### Determination of the pressure at which ZnGa6SiN8 (Pm) attains a specified lattice parameter c

Calculations with PBEsol in VASP are used to establish the pressure that gives ZnGa6SiN8 (Pm) a lattice parameter c of 10.190 Å, to within 0.009 Å. No settings other than 0, 3, 6, 9 and 12 GPa are available for runs.

The first run, at 9 GPa, gives 10.141 Å.

Because pressure usually shortens the lattice parameters, a value that is too low indicates on which side the search should continue. Accordingly, 3 GPa is tried next, and 10.232 Å is obtained.

On a straight line through the last two results the target lies near 5.8 GPa. This is approximated by 6 GPa, which gives 10.185 Å.

The target of 10.190 Å is thus reached within the tolerance, and the search ends here.